At which biaxial strain in the (001) plane does the volume per atom of NiIrSi2 (Pmn2_1) reach 13.1 Å³, within 0.1 Å³? I answer this with PBE calculations in GPAW 26.7.0. Only the following settings can be used for a run: -3, -1.5, 0, +1.5 and +3 %.

My first run is at 0 % and gives 13.6 Å³. The value so far is too high. Since stretching a crystal usually gives it more volume, I moved to −3 %, which gave 13.1 Å³. The value is within the tolerance, which completes the search in two runs.